Using Stillinger-Weber in LAMMPS, we calculate the shear modulus of 8 crystals of space group Cc one at a time until one reaches 18 GPa, within 1 GPa. From earlier calculations, the mean nearest-neighbour distance of each candidate is already known, and the values are listed below.

```
candidate	mean nearest-neighbour distance (Å)
Cd3TeSeS	2.5966
Hg3SeS2	2.5519
ZnHg2Te3	2.6976
Zn4Te3S	2.5012
ZnCdHgTe3	2.6989
Zn3CdHgTe5	2.6756
Hg2SeS	2.5615
ZnCd3HgSe5	2.5444
```

Since earlier results for crystals of space group Cc show that a larger mean nearest-neighbour distance mostly comes with a lower shear modulus, we choose the next candidate with this in mind.

We start with Zn4Te3S and obtain a shear modulus of 28 GPa. The value is too high. A larger mean nearest-neighbour distance should help, so we take Zn3CdHgTe5, whose mean nearest-neighbour distance is 2.6756 Å, and obtain 19 GPa. The search is thus finished after two runs, since this crystal is the one we set out to find.